Which of 11 crystals that contain scandium has an elastic constant C33 of 213.5 GPa, within 10.0 GPa? Candidates are calculated one at a time with PET-MAD-S 1.6 in UPET 0.3.1.

Previous calculations give the mean nearest-neighbour distance of all candidates. They are shown in the following table.

| candidate | structure | mean nearest-neighbour distance (Å) |
|---|---|---|
| ScZn2Te3F | P-6m2 | 2.68 |
| Sc3Al3Ga2N8 | P3m1 | 1.95 |
| Sc3Ru2 | P6_3/m | 2.65 |
| Sc2BN3 | I4/mmm | 1.65 |
| ScGa5N6 | P3m1 | 1.96 |
| ScZn2Te3H | P-6m2 | 2.67 |
| ScAl2Ga3N6 | P3m1 | 1.93 |
| YSc2InP4 | I4/mmm | 2.73 |
| YSc4N5 | R-3m | 2.27 |
| NaSc2AgTe2Se2 | P4/mmm | 2.88 |
| ScVN2 | R-3m | 2.11 |

For crystals that contain scandium, earlier results link the mean nearest-neighbour distance to the elastic constant C33. Those with a larger mean nearest-neighbour distance mostly have a lower elastic constant C33. The search makes use of this trend.

The first candidate is ScZn2Te3F, with an elastic constant C33 of 116.7 GPa. Too low a result calls for a smaller mean nearest-neighbour distance. The candidate YSc4N5, at 2.27 Å, gives 401.4 GPa. The last two results, joined by a straight line, point to a mean nearest-neighbour distance of about 2.54 Å. Sc3Ru2 is nearest among those left (2.65 Å) and gives 210.8 GPa. This value is within the tolerance. The search ends with this crystal, after three runs.